### Search for the isotropic strain at which ZnCu2GeS4 (I-4) reaches a given volume per atom

Goal: a volume per atom of 19.31 Å³ for ZnCu2GeS4 (I-4), within 0.10 Å³, by varying the isotropic strain. All runs use PBEsol in the unnamed plane-wave code. Calculations can be run at 0, +1.43, +2 and +5.57 % and at no other settings.

The search starts at 0 % with a result of 18.18 Å³. The current value is too low. Since a stretched lattice has more volume per atom, the next run uses +1.43 %, which gives 18.97 Å³. The last two runs give a linear estimate of about +2.05 %, so the next run is at +2 %, the nearest available setting. It gives 19.29 Å³. This meets the target 19.31 Å³ within the tolerance. The search ends here, after three runs.